At which biaxial strain in the (0001) plane does the band gap of Al3GaO6 (R3) reach 5.38 eV, within 0.03 eV? We answer this with PBEsol calculations in VASP. The relaxed structures come from LDA. The available settings are -1.5, -0.75, 0, +0.75 and +1.5 %. No other settings can be run.

First run: 0 %, giving 5.13 eV. The value is too low, but the direction is not yet known. A second run at +0.75 % gives 4.98 eV. The linear estimate is about -1.25 %. We use -1.5 %, the nearest setting, and obtain 5.39 eV. This lies within the tolerance of the target. The search took three runs.

Here are all the runs, in the order they were carried out.

| strain (%) | band gap (eV) |
|---|---|
| 0 | 5.13 |
| 0.75 | 4.98 |
| -1.5 | 5.39 |